We searched for the biaxial strain in the (001) plane that brought the mean nearest-neighbour distance of NbP (I4_1md) to 2.5233 Å, within 0.0007 Å, using PBEsol calculations in VASP. Calculations were possible only at -0.8, 0, +0.8 and +1.6 %, so the search was restricted to these settings.

We started at +1.6 %, which gave 2.5267 Å. The result was too high, and it is known that stretching a crystal usually moves its atoms apart. The search therefore moved to +0.8 %, which gave 2.5231 Å.

With this result inside the tolerance, the search was complete after two runs. Interpolation between the runs placed the exact value of 2.5233 Å at about +0.844 %.